Here the task is to find the pressure that brings the minimum direct gap of SnSiO4 (C2) to 2.73 eV, with a tolerance of 0.01 eV. The runs are done with PBEsol+D3(BJ) in GPAW 26.7.0. The crystal structures had been relaxed beforehand with a different method, PBE. Runs are possible at 0, 1.5, 3 and 4.5 GPa, and at no other settings.

My first calculation is at 0 GPa. It gives 2.91 eV.
My first run used a setting at one end of the range, and the value came out too high. That leaves settings on one side only, so I try 3 GPa next, which gives 2.82 eV.
The value moved towards the target without reaching it, so I go further, to 4.5 GPa. It gives 2.73 eV.
That meets the target 2.73 eV within the tolerance, and I stop.

The next table gathers the runs described so far, listed in the order I ran them.

| pressure (GPa) | minimum direct gap (eV) |
|---|---|
| 0 | 2.91 |
| 3 | 2.82 |
| 4.5 | 2.73 |